Target: a volume per atom of 11.786 Å³ for MgZn3O4 (R3m), within 0.005 Å³. The setting varied is strain along [1-100] under uniaxial stress, and each run is carried out with PBEsol in VASP. The permitted settings are fixed at -3, -2, -1 and 0 %, and no other values can be requested.

Starting at -1 % gives a value of 11.818 Å³. Because stretching a crystal usually gives it more volume and the current value is too high, the workflow selects -2 % as the next setting. It returns 11.784 Å³. This lies within the tolerance, so the search ends.